**Progress on screening crystals of space group R3m by longitudinal speed of sound**

The task is to pick out, from 10 crystals of space group R3m, one with a longitudinal speed of sound of 4.952 km/s within 0.090 km/s. The candidates are calculated singly with SevenNet-0 in SevenNet 0.13.0. The table below collects the mean nearest-neighbour distance of each candidate, taken from earlier calculations.

```
candidate    mean nearest-neighbour distance (Å)
Li2V3MnO8                                 1.9773
LaLuCO                                    2.4251
Ga6BiPO14                                 1.8260
SrCaNF                                    2.5280
AlB4As4N                                  1.9513
Ga5SbP2N2                                 2.1704
ScZnInO4                                  2.0553
ZrHf2TiN4                                 2.2136
Al2Ga5SbAs6                               2.4898
Si3PbC4                                   1.8177
```

Previous calculations on crystals of space group R3m show a pattern: where the mean nearest-neighbour distance is larger, the longitudinal speed of sound is mostly lower. This steers our choice.

The search opens with Li2V3MnO8. Its longitudinal speed of sound is 6.022 km/s.

The result is above the target, so the next pick has a larger mean nearest-neighbour distance. That is ZrHf2TiN4, with 2.2136 Å, and it gives 6.346 km/s.

The rule of thumb did not hold for ZrHf2TiN4, whose result is further from the target. Other factors besides the mean nearest-neighbour distance play a part, so we keep going. To bring the value down to the target, we chose a crystal with a larger mean nearest-neighbour distance, namely SrCaNF at 2.5280 Å. The result is 4.979 km/s.

This crystal meets the target of 4.952 km/s, which completes the search.